The aim is to find the share of In replaced by Al at which the volume per atom of In2AsP (Cm) reaches 21.486 Å³, within 0.300 Å³. This is determined by calculations with r2SCAN in VASP 6.6.1. Of all conceivable settings, runs are possible only at 0, 25, 62.5, 75 and 100 %.

The first setting tested was 0 %, giving 27.070 Å³.

A value that was too high was obtained with the first run, which used an extreme setting. Settings on one side only are left to be tried. 62.5 % was run next and yielded 23.491 Å³.

From a straight line through the last two points, the target is expected at approximately 98 %, so the nearest available setting, 100 %, was used next, giving 21.632 Å³.

The target of 21.486 Å³ is thereby met within the tolerance, and the search was stopped.